At which biaxial strain in the (0001) plane does the band gap of Zn3CdSeS3 (R3m) reach 2.443 eV, within 0.020 eV? I answer this with HSE06@PBE calculations in GPAW 26.7.0. Before these calculations, all structures were relaxed with PBEsol. Runs are available at 0, +1, +2 and +3 % and at no other settings.

My first run is at 0 %. It gives 2.568 eV.
My first run used the setting at one end of the range, and its result came out too high. That leaves only settings on one side, so I ran +1 % next, which gives 2.450 eV.
The value is close enough to 2.443 eV, so I end the search after two runs.